# Locating the share of S replaced by Te at which ZrS3 (P2_1/m) attains a given mean nearest-neighbour distance

Calculations with r2SCAN+D3(BJ) in VASP 6.6.1 are used to locate the share of S replaced by Te at which the mean nearest-neighbour distance of ZrS3 (P2_1/m) reaches 2.760 Å to within 0.020 Å. Runs are limited to 0, 33.3, 66.7, 83.3 and 100 %, and no intermediate settings are available.

The initial calculation at 66.7 % yields 2.713 Å. Because this is below the target and one run cannot show the trend, a second run at 100 % is needed. It yields 2.898 Å. The target is bracketed by the runs at 66.7 % and 100 %. A calculation at 83.3 %, in between, yields 2.758 Å. The deviation from the target is now within the tolerance. In all, three runs were made. An interpolation between the runs places the exact value of 2.760 Å at about 83.5 %.